Biaxial strain in the (010) plane and the band gap of Ca3MgF8 (Cmmm)

This section asks one question. What biaxial strain in the (010) plane gives Ca3MgF8 (Cmmm) a band gap of 8.697 eV, within 0.007 eV? Runs with HSE06@PBE in GPAW settle it. These calculations start from structures relaxed beforehand with PBE. The available settings are -3, -2, -1 and 0 %. No others can be used.

A first run at 0 % gives 8.635 eV. The search started from an extreme setting. That run gave a value that was too low. All remaining settings therefore lie on one side. The next choice was -1 %, which gave 8.694 eV. This matches the target within the tolerance, so the search ends after two runs.